The question is this. At which pressure does the volume per atom of AlIn4Sb5 (Imm2) reach 32.80 Å³, within 0.07 Å³? We answer it with calculations using PET-OMAD-S in UPET 0.3.1. The choice is restricted. Runs are possible at 0, 0.5, 1, 1.5 and 2 GPa, and not at values in between.

The search begins at 0 GPa, and this run gives 33.39 Å³. Here the result is too high. Since pressure lowers the volume per atom, we can tell where to look rather than guess. The next run uses 0.5 GPa, and it yields 32.99 Å³.

The direction was right and the step too short. A run further on, at 1 GPa, gives 32.64 Å³. The search ends without a match. The results for 0.5 GPa and 1 GPa bracket 32.80 Å³, yet neither falls within the tolerance. We keep 1 GPa as the closest, at 32.64 Å³. A linear estimate places the target near 0.77 GPa.